Finding the biaxial strain in the (010) plane that gives Al2GaInO6 (Cm) the density we want

The question here is simple: which biaxial strain in the (010) plane gives Al2GaInO6 (Cm) a density of 4.92 g/cm³, to within 0.01 g/cm³? We answer it step by step with MACE-MPA-0 calculations in MACE. You cannot pick any setting you like, though. A run can be carried out at -1.5, -0.75, 0, +0.75 and +1.5 % only.

The first run, at -1.5 %, gives 5.08 g/cm³.

With the value currently too high, we can use the fact that stretching a crystal usually lowers its density. This points us to 0 %, which gives 4.97 g/cm³.

A linear estimate from the last two runs points to about +0.68 %. The nearest setting we can use is +0.75 %, and it gives 4.92 g/cm³.

That is close enough to the target of 4.92 g/cm³, and we can stop.

To sum up, the following table gathers the runs described so far, listed in the order in which they were done.

| strain (%) | density (g/cm³) |
|---|---|
| -1.5 | 5.08 |
| 0 | 4.97 |
| 0.75 | 4.92 |